# Which biaxial strain in the (0001) plane gives Si3Ge3N8 (P31c) the wanted mean nearest-neighbour distance

Question: at which biaxial strain in the (0001) plane does the mean nearest-neighbour distance of Si3Ge3N8 (P31c) reach 1.790 Å, within 0.001 Å? Answered by calculations with MACE-MPA-0 in MACE. Available settings for the runs: 0, +1, +2 and +3 %. No other values can be run.

Starting at 0 %, the result is 1.774 Å. So far the value is too low. The next run uses +2 %, chosen because stretching a crystal usually moves its atoms apart. It gives 1.790 Å. That meets the target 1.790 Å within tolerance. Search stopped after two runs.